Screening of crystals that contain tellurium for a target longitudinal speed of sound

The question addressed is which of 12 crystals that contain tellurium has a longitudinal speed of sound of 4.75 km/s, within 0.08 km/s. The longitudinal speed of sound is calculated one candidate at a time with PBEsol in VASP 6.6.1.

Below, the candidates are listed together with their mean nearest-neighbour distance, known from earlier calculations.

```
candidate   structure  mean nearest-neighbour distance (Å)
Mg2AlCuTe4      I-42m                                2.640
Zn4TeS3          Amm2                                2.360
Mg2TeS            R3m                                2.535
ZnBeTe2          P3m1                                2.487
HgSnTeSe         Pmm2                                2.838
IrSbTe          P2_13                                2.648
In4Te3S3           P1                                2.543
MnTe        rock salt                                2.792
CaTeO4         I4_1/a                                1.940
Sn4Te3Se        Pm-3m                                3.101
ZnCd3TeS3         R3m                                2.452
CdTe              R3m                                2.811
```

For crystals that contain tellurium, it is known from earlier results that a larger mean nearest-neighbour distance mostly goes with a lower longitudinal speed of sound. Candidates are chosen with this in mind.

A first calculation was made for Sn4Te3Se, giving 3.67 km/s. The value is too low. The search moves to a smaller mean nearest-neighbour distance. For IrSbTe, with 2.648 Å, the result is 4.76 km/s. The result matches the target, 4.75 km/s, and this crystal is accepted. The search is completed after two runs.